At what share of Cd replaced by Zn does the lattice parameter a of HgCdTe2 (P3m1) reach 7.838 Å, within 0.010 Å? We answer this with PBEsol calculations in Quantum ESPRESSO. Pick from 0, 25, 50, 75 and 100 %. Those are the only settings we can run.

The first run, at 0 %, gives 7.965 Å. The first run sat at one end of the settings, and the value was too high. There is nowhere to go but the other way. So the next run uses 50 %, which gives 7.837 Å. The search ends here, after two runs, since this result meets the target within the tolerance.